The biaxial strain in the (010) plane giving Ga3In2As3P2 (Cm) a band gap of 0.317 eV (within 0.010 eV) is sought. Each run uses PBE in SIESTA. Relaxation was done separately, with PBEsol. Runs are available only at 0, +0.5, +1 and +1.5 %.

Run 1, at 0 %: 0.597 eV. Result of the first run is above the target. That run already sat at the limit of the range, so the search can only move one way. +0.5 % gives 0.508 eV. Estimate by straight line: +1.57 %. Next run at +1.5 %: 0.322 eV. That meets the tolerance. No further runs needed.